To find which of 12 crystals that contain indium reaches a formation energy of −1.0259 eV/atom (within 0.0400 eV/atom), I calculated candidates one after the other using r2SCAN in GPAW. Here are the known values of the mean atomic mass for all the candidates.

| candidate | structure | mean atomic mass (u) |
|---|---|---|
| ScInN2 | P4/nmm | 46.9 |
| InS | NiAs type | 73.4 |
| ScAlIn2N4 | C2/m | 44.7 |
| GaIn2As3 | Imm2 | 87.4 |
| Al2InAsP2 | I-4m2 | 50.9 |
| GaIn4Sb5 | I-4 | 113.8 |
| Sc2AlIn3N6 | C2/m | 45.4 |
| ScAl2InO6 | R3 | 31.0 |
| In3CuSb2Te2 | P-4m2 | 113.3 |
| InCu6Bi | Pmm2 | 88.1 |
| In2CdSnAs3P | Cc | 89.6 |
| In2PTe | Imma | 97.1 |

To choose, I relied on what earlier results show for crystals that contain indium: where the mean atomic mass is higher, the formation energy is mostly higher too. Starting with In3CuSb2Te2, I got a formation energy of −0.3023 eV/atom. To bring the value down, I chose GaIn2As3, with a lower mean atomic mass of 87.4 u, and it gave −0.4096 eV/atom. With the result too high, Al2InAsP2 came next because of its lower mean atomic mass (50.9 u). It gave −0.5839 eV/atom. Too high, so I picked ScAl2InO6, whose mean atomic mass of 31.0 u is lower. Its result was −3.0029 eV/atom. A linear estimate from the last two results gives a mean atomic mass of about 47.3 u. The nearest candidate still left was ScInN2 (46.9 u), which gave −1.0300 eV/atom. This one fits, and the search ended after five runs.